Which of 11 crystals that contain tellurium has a maximum zone-centre phonon frequency without LO shift of 420 cm⁻¹, within 20 cm⁻¹? We calculate the maximum zone-centre phonon frequency without LO shift with SevenNet-l3i5 in SevenNet 0.13.0, one candidate at a time.

Earlier calculations give the volume per atom for every candidate, as shown in the following table.

```
candidate    structure  volume per atom (Å³)
Mn2NiTe4        spinel                 23.83
Cd2TeSe           P3m1                 33.20
SnTeO5            Amm2                 14.62
CaRuTeO2        P4/mmm                 18.26
Ag3Bi2SbTe6      P-3m1                 29.60
RuTe2             Pa-3                 22.53
ZnPbTeSe          P3m1                 33.19
InBiTeO         P4/nmm                 24.54
BaLaAgTeO6       F-43m                 14.99
SrPb2TeO6        Fm-3m                 15.88
AlAgTe2           R-3m                 25.33
```

The choice of candidate is guided by earlier results for crystals that contain tellurium, in which a larger volume per atom mostly came with a lower maximum zone-centre phonon frequency without LO shift.

A first calculation for InBiTeO gives 362 cm⁻¹. The value lies below the target. We therefore choose a crystal with a smaller volume per atom, namely RuTe2 (22.53 Å³), which gives 191 cm⁻¹. The result for RuTe2 moved away from the target, against the rule of thumb. So the volume per atom is not all that counts. The search goes on. Since the result is below the target, we look for a smaller volume per atom. SrPb2TeO6, at 15.88 Å³, gives 747 cm⁻¹. The linear estimate from the last two results is a volume per atom of about 19.79 Å³. The closest remaining candidate is CaRuTeO2, with 18.26 Å³, and it yields 423 cm⁻¹. This crystal is the one we were looking for, so the search ends after four runs.